Density of Ta2S5 (Cmmm) as a function of pressure

At which pressure does the density of Ta2S5 (Cmmm) reach 5.144 g/cm³, within 0.010 g/cm³? We answer this with calculations using r2SCAN in VASP 6.6.1. Only the following settings can be used in a run: 0, 1.5, 3 and 4.5 GPa.

We start at 0 GPa. The result is 5.033 g/cm³.

The next run uses 1.5 GPa and gives 5.145 g/cm³. This choice follows from two facts: the value so far is too low, and pressure raises the density.

This result is within the tolerance, and the search ends after two runs.